The task is to find which of 10 crystals of space group P2/m has a formation energy of -1.082 eV/atom, within 0.100 eV/atom. The formation energy is calculated for one candidate at a time, with MACE-MPA-0+D3(BJ) in MACE 0.3.16. For each candidate, the mean nearest-neighbour distance is already known from previous calculations. The table collects these values.

| candidate | mean nearest-neighbour distance (Å) |
|---|---|
| ScInCu2O4 | 1.919 |
| GaCuI4 | 2.785 |
| BaSrNb4O12 | 2.080 |
| Cu7AgO4 | 1.867 |
| Y2ScInN4 | 2.329 |
| InAgI4 | 2.945 |
| LiInBi4Sb4Te14 | 3.018 |
| Mg4HfSnO8 | 2.042 |
| ZrHf2SnS8 | 2.553 |
| Sb4Te5Se | 3.007 |

For crystals of space group P2/m, earlier results link mean nearest-neighbour distance and formation energy. A higher value of one mostly comes with a higher value of the other. The choice of candidates follows this. Candidate 1 is Sb4Te5Se, with a formation energy of -0.173 eV/atom. This result is too high. A crystal with a smaller mean nearest-neighbour distance is therefore next. This is ZrHf2SnS8, with a mean nearest-neighbour distance of 2.553 Å. It gives -1.371 eV/atom. The last two results define a straight line. It reaches the target at a mean nearest-neighbour distance of about 2.663 Å. GaCuI4 is nearest among those left, at 2.785 Å, and it gives -0.576 eV/atom. The search ends without a match. The results so far place the wanted mean nearest-neighbour distance between 2.553 Å and 2.785 Å. None of the untried candidates has a mean nearest-neighbour distance in that range. The closest result is that of ZrHf2SnS8, at -1.371 eV/atom. The search used three runs in total.